The question was which of 9 crystals that contain aluminium reaches a minimum direct gap of 1.41 eV within 0.06 eV, and we answered it by calculating one candidate at a time with PW91 in GPAW. The geometries used here come from earlier relaxations with PBEsol. We already had the mean atomic mass of each candidate, listed here.

| candidate | structure | mean atomic mass (u) |
|---|---|---|
| Al3Sb2P | Cmc2_1 | 59.24 |
| AlSb | wurtzite | 74.37 |
| AlGaInSb3 | Imm2 | 96.13 |
| AlIn3O6 | Cm | 46.74 |
| AlGaInP3 | Imm2 | 50.74 |
| SrAl2SnO6 | R32 | 35.63 |
| AlIn2Sb2P | Cm | 88.52 |
| Al3InO6 | Cm | 29.18 |
| YAlSe3 | R-3c | 70.56 |

For crystals that contain aluminium, earlier results show a smaller minimum direct gap mostly where the mean atomic mass is higher, so this trend guides the search.

1. A first calculation for AlGaInP3 yields a minimum direct gap of 1.51 eV.
2. Since the result is too high, we chose Al3Sb2P, whose mean atomic mass is higher at 59.24 u, and obtained 1.42 eV.

This is within the tolerance, so the crystal sought has been found after two runs.